We want the strain along [100] under uniaxial stress at which LiBeAs (P4/nmm) has a uniaxial stress of 2.9 GPa. A tolerance of 0.3 GPa is allowed. The runs use LDA in VASP 6.6.1. Only -2, -1, +1 and +2 % can be used as settings.

At -2 %, the first run gives -3.5 GPa. So far the value is too low. Physics helps here: more stretching needs more tensile stress. The next run therefore uses +1 % and gives 1.6 GPa. A straight line through the last two runs reaches the target at about +1.8 %. The nearest available setting is +2 %. It gives 3.0 GPa. Close enough. The search stops after three runs.